Target: a Young's modulus of 242.98 GPa, within 4.00 GPa, among 12 crystals that contain magnesium. Candidates are calculated one at a time with PET-OMat-S in UPET.

For each candidate, the volume per atom is already available from earlier calculations. Values are listed below.

| candidate | structure | volume per atom (Å³) |
|---|---|---|
| Mg2TeSe | P-6m2 | 23.9 |
| Mg2Cd3SeS4 | R3m | 25.6 |
| Mg4SiGeO8 | P3m1 | 11.1 |
| Mg3ZnSe3S | R3m | 25.1 |
| MgAl4CoO8 | F-43m | 9.8 |
| Mg6Sb2AsP | C2/m | 25.9 |
| Mg2AlCuS4 | I-42m | 20.8 |
| LiMgPdSn | P4_222 | 17.6 |
| Mg2Hg2TeSe3 | R3m | 30.6 |
| NaMgSb | P4/nmm | 28.0 |
| Mg3Sc | Cu3Au type | 23.0 |
| Mg2VAlO6 | Cc | 11.8 |

For crystals that contain magnesium, earlier results indicate that Young's moduli mostly fall as volumes per atom rise. Candidates are chosen accordingly. LiMgPdSn is calculated first: 74.83 GPa. Below target. MgAl4CoO8, whose volume per atom is smaller at 9.8 Å³, gives 243.36 GPa. With a target of 242.98 GPa, this crystal meets the criterion, and no further crystals are needed.